The task is to find the biaxial strain in the (0001) plane at which Li3Fe3PdO8 (R-3m) has a density of 4.83 g/cm³. A result within 0.01 g/cm³ counts. We use r2SCAN in VASP. The available settings are -1.6, -0.8, 0, +0.8 and +1.6 %. No values in between can be computed here.

Run one, at 0 %, gives 4.78 g/cm³.
So far the value is too low. Since stretching a crystal usually lowers its density, the search moves to −0.8 %. That run gives 4.83 g/cm³.
That is within the tolerance, so the search ends.